Selection of crystals of space group P-62m with a given lattice parameter a

Using MS2 in VASP 6.6.1, the lattice parameter a of 8 crystals of space group P-62m is calculated one candidate at a time until one lies within 0.08 Å of 6.97 Å.

The table below gives the known mean atomic mass of every candidate.

```
candidate  mean atomic mass (u)
HfMoSi                   100.84
HfO                       97.24
NbMoSi                    72.31
PdIrGe                   123.76
Lu3Ga5Ni                 103.58
ZrO                       53.61
VO                        33.47
TiO                       31.93
```

The choice is guided by earlier results for crystals of space group P-62m, in which a higher mean atomic mass mostly coincides with a larger lattice parameter a.

A first calculation for VO gives 4.87 Å.

The value is too low, so we turn to HfMoSi, whose mean atomic mass is higher at 100.84 u. Its result is 7.02 Å.

HfMoSi meets the target with 7.02 Å, after two runs.